This section looks for one among 11 crystals that contain titanium with a formation energy of 0.822 eV/atom, within 0.100 eV/atom. Candidates are calculated one at a time with PBEsol in CP2K 2026.2. The candidates and their known values of mean atomic mass are shown below.

```
candidate           mean atomic mass (u)
BaCaTi2O6 (Pmm2)                      37
HfTi3N4 (P4/mmm)                      47
Hf2TiTaSi4 (Pmmm)                     87
Ti3SiC2 (P6_3/mmc)                    33
Ti2SiGe (Pmma)                        49
TiIn3C3 (P6_3/mmc)                    61
TiRu6Mo (P4/mmm)                      94
HfTi2VSi8 (C222)                      46
TiGa2InSb4 (Pmm2)                     99
Ti3SiB2 (P6_3/mmc)                    32
BaSrZrTiO6 (F-43m)                    46
```

Among crystals that contain titanium, the mean atomic mass and the formation energy mostly rise together. So a higher mean atomic mass points to a higher formation energy. This guides the next choice.

The first candidate is HfTi2VSi8. Its formation energy comes out as −0.635 eV/atom. Since this is too low, TiIn3C3 is chosen next. Its mean atomic mass, 61 u, is higher. It gives 0.809 eV/atom. This crystal fits. Two runs were made in all.